Which of the crystals that contain gallium has the required band gap

Problem: find one of 11 crystals that contain gallium with a band gap of 1.28 eV, allowing 0.10 eV. Calculations use PBEsol in the unnamed plane-wave code, one candidate at a time. Earlier calculations give the following values of mean nearest-neighbour distance for the candidates.

```
candidate,mean nearest-neighbour distance (Å)
Ga3In2N5 (R3m),1.99
GaIn4As2P3 (Imm2),2.53
Ga2In3As5 (Imm2),2.51
Al3GaIn2P6 (P-4m2),2.40
Ga2In5P7 (R3m),2.47
ScGaO3 (Pmn2_1),1.96
Al5GaAs3P3 (P3m1),2.39
Li3AlGa2Se3S3 (Cm),2.51
GaCd2AgSe4 (I-42m),2.50
K2GaBO4 (F-43m),1.93
Sc3AlGa2N6 (C2/m),2.11
```

For crystals that contain gallium, earlier results indicate that the band gap is mostly smaller where the mean nearest-neighbour distance is larger. The choice of candidates follows this trend.

The first run concerns K2GaBO4 and gives 3.38 eV.

The result exceeds the target. We therefore choose Al5GaAs3P3, whose mean nearest-neighbour distance is larger (2.39 Å), and obtain 1.22 eV.

The search therefore ends with this crystal.